The task here is to find the biaxial strain in its plane that brings the film height of BiSb3Te3Se3 (single layer) to 6.877 Å, with a tolerance of 0.020 Å. The answer comes from calculations with MACE-MPA-0 using MACE. Calculations are available only at the following settings: -1.2, 0, +1.2 and +2.4 %.

Our starting point is 0 %, which gives 7.091 Å.

Too high, then. One result alone does not show the direction, so the next run is at +1.2 %. The result is 6.988 Å.

If we draw a straight line through the last two results, it meets the target near +2.5 %. We run at +2.4 %, the closest setting available, and obtain 6.886 Å.

This lies close enough to the target, and we stop here.